**Selecting from films that contain magnesium by band gap**

We search among 9 films that contain magnesium for one with a band gap of 3.490 eV within 0.100 eV, computing one candidate at a time with HSE06 in the unnamed code. The following table gives the mean nearest-neighbour distance of the candidates, as obtained in earlier calculations.

```json
[
  {"candidate": "MgHgTe2(110)", "crystal structure": "I-42d", "film": "11.4 Å", "mean nearest-neighbour distance (Å)": 2.7699},
  {"candidate": "MgVO3(110)", "crystal structure": "Cmcm", "film": "14.0 Å", "mean nearest-neighbour distance (Å)": 1.7870},
  {"candidate": "Mg2V2O7(110)", "crystal structure": "C2/m", "film": "10.1 Å", "mean nearest-neighbour distance (Å)": 1.7533},
  {"candidate": "MgNiO3(0001)", "crystal structure": "R-3", "film": "4.5 Å", "mean nearest-neighbour distance (Å)": 1.8521},
  {"candidate": "Mg2Zn2HgSe5(100)", "crystal structure": "I-4m2", "film": "4.1 Å", "mean nearest-neighbour distance (Å)": 2.4433},
  {"candidate": "Mg2InCuS4(100)", "crystal structure": "I-42m", "film": "5.6 Å", "mean nearest-neighbour distance (Å)": 2.3800},
  {"candidate": "Mg2SbN3(110)", "crystal structure": "Cmc2_1", "film": "10.2 Å", "mean nearest-neighbour distance (Å)": 1.9726},
  {"candidate": "La2MgHfO6(11-20)", "crystal structure": "R-3", "film": "8.6 Å", "mean nearest-neighbour distance (Å)": 2.0814},
  {"candidate": "Mg2CdSe3(010)", "crystal structure": "Cc", "film": "12.7 Å", "mean nearest-neighbour distance (Å)": 2.5530}
]
```

Among films that contain magnesium, a larger mean nearest-neighbour distance has mostly gone together with a smaller band gap in earlier results, and the search makes use of this.

1. The search opens with Mg2InCuS4(100). Its band gap is 2.098 eV.
2. To raise the result, we pick MgNiO3(0001), whose mean nearest-neighbour distance is smaller at 1.8521 Å. The calculation gives 3.357 eV.
3. A straight line through the two latest results points to a mean nearest-neighbour distance near 1.7963 Å. Of the candidates left, MgVO3(110) (1.7870 Å) fits best. It gives 3.526 eV.

This crystal is the one the search looks for, and the search ends after three runs.